From 14 crystals that contain iridium, a crystal with a maximum zone-centre phonon frequency without LO shift of 315 cm⁻¹, within 8 cm⁻¹, was sought. Each candidate was calculated individually with PBE in GPAW 26.7.0.

The table below gives the mean nearest-neighbour distance for each candidate, as obtained in previous calculations.

| candidate | mean nearest-neighbour distance (Å) |
|---|---|
| AlCo2Ir (P4/mmm) | 2.51 |
| IrTe2 (CdI2 type) | 2.67 |
| TiIr (CsCl type) | 2.70 |
| PdIr (P4/mmm) | 2.74 |
| LaIrPb3 (I4mm) | 2.85 |
| TaIr (P4/mmm) | 2.81 |
| IrRu (P4/mmm) | 2.71 |
| Cu3Ir (Fm-3m) | 2.55 |
| Co3IrSi4 (R3) | 2.35 |
| LiGa2Ir (Heusler) | 2.64 |
| ZrIr3 (Cu3Au type) | 2.81 |
| GaIr (CsCl type) | 2.65 |
| PdIr2 (I4/mmm) | 2.69 |
| HfIr3 (Cu3Au type) | 2.80 |

For crystals that contain iridium, previous results indicated that a larger mean nearest-neighbour distance was mostly accompanied by a lower maximum zone-centre phonon frequency without LO shift. This trend was used to choose the next candidate.

The search began with IrRu, which gave 168 cm⁻¹.

Since the value fell short of the target, the next candidate had a smaller mean nearest-neighbour distance. This was AlCo2Ir (2.51 Å), which gave 313 cm⁻¹.

This value agreed with the target of 315 cm⁻¹ within the tolerance, and the crystal was taken as the one sought.